Our goal is to find, among 12 crystals of space group P4mm, a crystal with an electronic permittivity of 4.37, to within 0.10. The electronic permittivity is calculated with PBE in VASP 6.6.1, one candidate at a time. We start from what earlier calculations tell us about the band gap of each candidate:

```
candidate    band gap (eV)
TaNbAs2O10             3.3
PbTiO3                 1.9
Cs2Rb2BrCl3            4.6
TaNbP2O10              3.2
Sr2H2BrCl              4.1
TiGeO3                 1.7
Pb2BrClF2              3.0
KNbSO2                 1.7
Ca2ZrTiO6              3.0
Sr2TiSnO6              2.7
Ti2SnPbO6              1.1
Li2Be2CS               1.5
```

To choose the next candidate, we lean on earlier results for crystals of space group P4mm, which show that those with a larger band gap mostly have a lower electronic permittivity. The first candidate is Sr2H2BrCl, which gives 3.66. This is below the target. The next crystal is TaNbAs2O10, whose band gap of 3.3 eV is smaller. It gives 4.33. This is the crystal we were looking for, so the search ends here.